Target: a Poisson's ratio of 0.2793 for Ga3In4As7 (C2), within 0.0004. Variable: share of Ga replaced by Al. Method: PET-MAD-S 1.6 in UPET 0.3.1. Runs are possible only at the following settings: 0, 33.3, 66.7 and 100 %.

Starting point: 33.3 %, with a result of 0.2733. Too low. A second run at 100 % is needed to see which way the value moves. It gives 0.2805. With the target bracketed by 33.3 % and 100 %, the setting 66.7 % is tried next and gives 0.2785. Final state of the search: no setting within the tolerance. The results for the neighbouring settings 66.7 % and 100 % enclose 0.2793. Of the two, 66.7 % comes closest, at 0.2785. The straight-line estimate for reaching the target is about 80 %.